The task is to find the number of layers at which the minimum direct gap of HfS2 (CdI2 type) reaches 1.922 eV, within 0.010 eV. PBE+D3(BJ) calculations in GPAW provide the answer. The setup permits calculations at 1, 2, 3 and 4 layers and at no other settings.

The search begins at 1 layer, which gives 2.060 eV. The search opens at the extreme end of the range, and the result there is too high. That leaves settings on one side only. We run 3 layers next and obtain 1.915 eV. This lies within the tolerance around the target of 1.922 eV, so the search stops after two runs.